The aim is to identify which of 13 crystals that contain europium has a volume per atom of 18.6 Å³, within 0.6 Å³. The volume per atom is calculated for one candidate at a time with PBE+U in VASP.

The table below lists the candidates together with their mean atomic mass, which is available beforehand.

```
candidate    structure  mean atomic mass (u)
Eu2Pd7P4        Pmn2_1                    90
EuV6Ge6         P6/mmm                    69
EuDy2S4           Pnma                    86
Eu2CuHg8        P4/mmm                   179
Eu2SnP2           Ibam                    97
Eu4TlIr          F-43m                   167
EuRh3Ge7          R-3c                    88
Nd3Eu2Ni2         C2/c                   122
Li16EuAl12       I-43m                    20
SmEuZn2Co5        R-3m                    81
EuRu2Ge       P6_3/mmc                   107
Eu2MgCdP3         C2/m                    76
Li3EuNi5Pt3        R3m                    88
```

The choice of candidates is guided by earlier results for crystals that contain europium, in which a higher mean atomic mass mostly goes with a larger volume per atom.

1. EuDy2S4 was calculated first and yielded 24.5 Å³.
2. As the last result is too high, Li16EuAl12, with a lower mean atomic mass (20 u), was calculated next and gave 18.2 Å³.

This is within the tolerance of the target, so this crystal is the one sought, and the search was ended after two runs.